The mean nearest-neighbour distance of WMo (R-3m) should come to 2.674 Å, within 0.003 Å. The question is which pressure achieves this. Runs with PBEsol in Quantum ESPRESSO are used to find out. Settings are fixed in advance. They are 0, 3, 6 and 12 GPa, and runs are possible at these only.

At 0 GPa, the first calculation gives 2.696 Å. The value so far is too high. It is known that pressure usually brings the atoms closer together. The next setting is therefore 6 GPa. It gives 2.680 Å.

The value moved toward the target but stopped short. So the next run goes further, to 12 GPa. The result is 2.665 Å. The target, 2.674 Å, sits between two neighbouring settings. These are 6 GPa and 12 GPa. Each result is outside the tolerance. 6 GPa gives the nearer value, 2.680 Å. Interpolating between them gives roughly 8.4 GPa.